We seek, among 15 films that contain gallium, a crystal whose band gap equals 1.44 eV to within 0.10 eV. Each candidate is computed in turn with LDA in Quantum ESPRESSO 7.5. Earlier calculations give the mean nearest-neighbour distance of each candidate, as listed below.

\begin{tabular}{lrrr}
\hline
candidate & crystal structure & film & mean nearest-neighbour distance (Å) \\
\hline
Ga2O3(100) & C2/m & 17.7 Å & 1.8512 \\
GaInO3(10-10) & P6\_3/mmc & 5.7 Å & 1.9380 \\
GaIn2P3(100) & Imm2 & 8.0 Å & 2.3840 \\
GaAgO2(11-20) & P3m1 & 7.7 Å & 1.9075 \\
LiGaO2(11-20) & R-3m & 8.7 Å & 1.9203 \\
GaAlP2(100) & P-4m2 & 13.4 Å & 2.3258 \\
Al2Ga3As2P3(11-20) & R3m & 7.8 Å & 2.3445 \\
MgGaInO4(11-20) & R3m & 8.3 Å & 1.9371 \\
GaInN2(11-20) & P3m1 & 6.6 Å & 1.9216 \\
GaAl3As4(11-20) & R3m & 6.0 Å & 2.4251 \\
AlGaO3(11-20) & R3c & 7.3 Å & 1.8336 \\
AlGaInN3(001) & P2\_1 & 14.6 Å & 1.9013 \\
GaInBi2(001) & P-4m2 & 9.5 Å & 2.9392 \\
GaInSbAs(11-20) & P3m1 & 4.3 Å & 2.4840 \\
AlGaRu2(110) & – & 8 Å, Ga at the surface & 2.5397 \\
\hline
\end{tabular}

Within films that contain gallium, previous results link a larger mean nearest-neighbour distance mostly to a smaller band gap. The next candidate is chosen with this in mind.

We begin with GaAl3As4(11-20), obtaining 0.20 eV. Next is MgGaInO4(11-20), whose mean nearest-neighbour distance of 1.9371 Å is smaller. Its result is 1.92 eV. Next is GaInO3(10-10), whose mean nearest-neighbour distance of 1.9380 Å is larger. Its result is 1.46 eV. The result matches the target of 1.44 eV, so this crystal is the one sought.